Problem: find the thickness of a film with (110) faces for which the calculated electron affinity of CdSe (zinc blende) lies within 0.03 eV of 3.95 eV. Method: HSE06@PBE, in GPAW. A relaxation with r2SCAN preceded these calculations and provided the crystal structures. Only the following settings are available for runs: 4.4, 6.6, 8.8 and 11 Å.

A first calculation at 11 Å yields 4.26 eV.

The result at the extreme setting exceeds the target, which leaves settings on a single side. Of these, 8.8 Å is the next to run, and it returns 4.16 eV.

Still short of the target, we go on in the same direction to 4.4 Å, which yields 3.62 eV.

The target lies between the results at 4.4 Å and 8.8 Å, so we try 6.6 Å, which lies between them. It gives 3.96 eV.

That is within the tolerance, and the search is complete.